The task is to find, among 11 crystals that contain gold, one with a volume per atom within 0.2 Å³ of 13.1 Å³. Each candidate requires a separate EAM calculation in LAMMPS 22 Jul 2025. Known mean atomic mass of the candidates:

```
candidate   structure  mean atomic mass (u)
Ag3Au2Pd3        P4mm                   130
Au5Pt3           P4mm                   196
Ag3Au           P-6m2                   130
Au3Pd            C2/m                   174
FeCoCuAu         Pmm2                    94
AgAu        CsCl type                   152
FeCoAuPd         Pmmm                   105
TaAu7           Im-3m                   195
Au7Pd            Cmmm                   186
FeCoAu           Pmm2                   104
AlAu3      Cu3Au type                   154
```

Earlier results for crystals that contain gold show that those with a higher mean atomic mass mostly have a larger volume per atom. This guides the choice of the next candidate.

The first run, on Ag3Au, yields 17.0 Å³.

The value is above the target, which calls for a lower mean atomic mass. FeCoCuAu, at 94 u, gives 12.7 Å³.

From a straight line through the two latest results, the mean atomic mass sought is about 97 u, so FeCoAu, whose mean atomic mass of 104 u is nearest among those remaining, is calculated next. It gives 13.2 Å³.

The target of 13.1 Å³ is met by FeCoAu, at 13.2 Å³, after three runs.